Which of 16 crystals of two elements has a mean nearest-neighbour distance of 2.8353 Å, within 0.0700 Å? We calculated the mean nearest-neighbour distance with r2SCAN in VASP, one candidate at a time.

Below, the candidates are listed with their known mean atomic mass.

| candidate | mean atomic mass (u) |
|---|---|
| Sc8Te (P-62m) | 54 |
| Ba4Bi3 (I-43d) | 168 |
| Nb4Cu3 (P6/mmm) | 80 |
| SiSn (rock salt) | 73 |
| LaAu2 (P6/mmm) | 178 |
| LaY (R3m) | 114 |
| HfCu2 (I4/mmm) | 102 |
| Pt2Mo (I4/mmm) | 162 |
| Li2O (Pn-3m) | 10 |
| WP2 (I4/mcm) | 82 |
| Cu2O3 (Pn-3m) | 35 |
| Ag2Se (antifluorite) | 98 |
| KB6 (Pm-3m) | 15 |
| SrSe2 (I4/mmm) | 82 |
| ZrN (rock salt) | 53 |
| InTe (Pnnm) | 121 |

For crystals of two elements, earlier results show that the mean nearest-neighbour distance is mostly larger where the mean atomic mass is higher. The search made use of this.

1. SrSe2 was calculated first. It gives 2.6851 Å.
2. The value is too low. The next candidate, Ag2Se, has a higher mean atomic mass of 98 u and gives 2.7675 Å.

This crystal meets the target of 2.8353 Å, and the search ends.